Calculations with PET-OMAD-S in UPET 0.3.1 were used to find the pressure at which Mg2ZnCdS4 (P4mm) attains a lattice parameter c of 10.25 Å, within 0.01 Å. Calculations can be performed only at the following settings: 0, 1.5, 3 and 4.5 GPa.

Initially, a value of 10.43 Å was obtained at 0 GPa.

Because pressure usually shortens the lattice parameters, a value that is too high indicates on which side the next setting should lie. Accordingly, 1.5 GPa was tried, with a result of 10.37 Å.

According to a straight line through the two latest results, the target lies at about 4.5 GPa. At 4.5 GPa, the nearest possible setting, 10.25 Å was obtained.

This lies within the tolerance, and the search was ended after three runs.